The aim is to find the strain along [110] under uniaxial stress that gives ZrO2 (P4_2/nmc) a static permittivity of 101, to within 3. We run calculations with PBEsol in VASP 6.6.1 to find it. Only the following settings are possible for the runs: 0, +1.2, +2.4 and +3.6 %.

The first run is at 0 %. It gives 50. The search started at one end of the range, and the result was too low. That leaves only the settings on one side. I chose +1.2 % for the next run. The result was 57.

The result moved toward the target but fell short. We take a further step, to +2.4 %, and get 71. The last change was in the right direction. It was not enough, so we go on to +3.6 %. This gives 101. So the target of 101 is met within the tolerance. It took four runs.